Which strain along [100] under uniaxial stress gives ZrTaW2Si8 (C222) a density of 8.40 g/cm³, within 0.01 g/cm³? We answer this with PBEsol calculations in VASP 6.6.1. Here the calculation accepts only a few settings, namely -3, -2, -1 and 0 %.

We start with 0 % and obtain 8.36 g/cm³.

The value so far is too low. Since stretching a crystal usually lowers its density, we move to -1 %, which gives 8.40 g/cm³. That value lies close enough to the target, 8.40 g/cm³, and we stop after two runs.